# Adjusting share of Ga replaced by Al to reach a chosen mean nearest-neighbour distance in GaN (zinc blende)

This search varies the share of Ga replaced by Al for GaN (zinc blende). The target mean nearest-neighbour distance is 1.907 Å, within 0.003 Å. Each run is a calculation with PBE in VASP 6.6.1. The choice of setting is limited to 0, 25, 50, 75 and 100 %.

First run at 50 %. Result: 1.923 Å. The result lies above the target. A second run at 100 % is needed to find the direction. It gives 1.906 Å. The target 1.907 Å is met within the tolerance. The search ends here.